The task is to find the biaxial strain in the (10-10) plane that brings the density of Si5Ge7 (P3m1) to 4.12 g/cm³ within 0.02 g/cm³. I use PBEsol in VASP for each run. Runs are only possible at -3, -1.5, 0, +1.5 and +3 %.

I start at +3 %, which gives 3.96 g/cm³.

So far the value is too low. From physics, stretching a crystal usually lowers its density. I therefore continue with 0 %, and the result is 4.13 g/cm³.

That is within tolerance: 0 % gives 4.13 g/cm³. I made two runs to get here.